Selection of a crystal with a target mean nearest-neighbour distance from crystals of space group Cm

Calculations with r2SCAN in VASP are used to identify which of 15 crystals of space group Cm has a mean nearest-neighbour distance of 2.5241 Å, within 0.0200 Å. The candidates are treated one at a time. The following table gives the mean atomic mass of every candidate, which is known in advance.

```json
[
  {"candidate": "TiSn3Te3SeS4", "mean atomic mass (u)": 82.83},
  {"candidate": "Zn2BeHg3Se6", "mean atomic mass (u)": 101.28},
  {"candidate": "Ge5Sn3", "mean atomic mass (u)": 89.91},
  {"candidate": "Lu2AlGaO6", "mean atomic mass (u)": 54.26},
  {"candidate": "Si7Sn2C", "mean atomic mass (u)": 44.60},
  {"candidate": "TaMoAs4", "mean atomic mass (u)": 96.10},
  {"candidate": "Sn2Pb3Se3S2", "mean atomic mass (u)": 116.01},
  {"candidate": "Ti2CN", "mean atomic mass (u)": 30.44},
  {"candidate": "Si7Ge2SnC2", "mean atomic mass (u)": 40.38},
  {"candidate": "TaNb5P6", "mean atomic mass (u)": 69.28},
  {"candidate": "GaGe2SbTe5", "mean atomic mass (u)": 108.30},
  {"candidate": "Cd4HgTe2Se3", "mean atomic mass (u)": 114.23},
  {"candidate": "Tl3AsSeS2", "mean atomic mass (u)": 118.74},
  {"candidate": "Cu2HgSiTe3Se", "mean atomic mass (u)": 102.19},
  {"candidate": "Co3NiRuSi10", "mean atomic mass (u)": 41.16}
]
```

Among crystals of space group Cm, a higher mean atomic mass has mostly gone with a larger mean nearest-neighbour distance in earlier results, and the search makes use of this.

1. A first calculation for Ge5Sn3 yields 2.5615 Å.
2. The result lies above the target. Moving to a lower mean atomic mass, the next candidate is TiSn3Te3SeS4, at 82.83 u, and it gives 2.6226 Å.
3. The value obtained for TiSn3Te3SeS4 departs from the target rather than approaching it. This shows that the mean atomic mass is not the only relevant factor, and further candidates are considered. With the value too high, TaNb5P6 is chosen next for its lower mean atomic mass of 69.28 u. Its result is 2.5355 Å.

The search is complete, since this crystal meets the target, 2.5241 Å.